Calculations with PBEsol, performed in VASP, are used to find the biaxial strain in the (111) plane that brings the strain normal to the plane of RbAlO2 (Fd-3m) to 0.9 % within 0.1 %. The settings accessible to the calculations are restricted to -1.6, -0.8, +0.8 and +1.6 %.

The initial run is performed at +0.8 % and gives -0.4 %. It is known that a crystal that is stretched in a plane usually gets thinner across it. With the value so far too low, -0.8 % was therefore calculated next, giving 0.4 %. The last two runs define a straight line that meets the target near -1.80 %. The closest setting that can be used is -1.6 %, which gives 0.8 %. This is within the tolerance of the target, 0.9 %, and the search was ended after three runs.